# Searching crystals of space group P4mm for a given density

The search covers 17 crystals of space group P4mm, looking for a density of 4.2 g/cm³ give or take 0.2 g/cm³. Each candidate is calculated in turn, with PBE in VASP. Known in advance for every candidate is its mean atomic mass, given here.

```
candidate  mean atomic mass (u)
Al5TlCl2                  51.27
Ga2PdS2                   62.00
Nb2SiO3                   43.65
Al3Rh2                    57.35
BeAlS3                    26.43
Ta2SiI2O                 109.96
AgPdCl3                   64.13
ScAl2P3                   31.97
SmGaC                     77.36
GaBiSe3                  103.12
Ti4H                      38.50
ZrGa2S2                   58.96
LuY3O2                    78.95
LiHf3Si                  114.10
DyMgF                     68.60
SiB6                      13.28
MgHf2O                    99.32
```

Earlier results suggest a rule for crystals of space group P4mm. Those with a higher mean atomic mass mostly show a higher density, and the next candidate is picked accordingly. Starting with DyMgF, the result is 4.8 g/cm³. Since the value is too high, ZrGa2S2 is chosen for its lower mean atomic mass of 58.96 u. Its result is 4.3 g/cm³. This crystal is the one sought. The search is complete after two runs.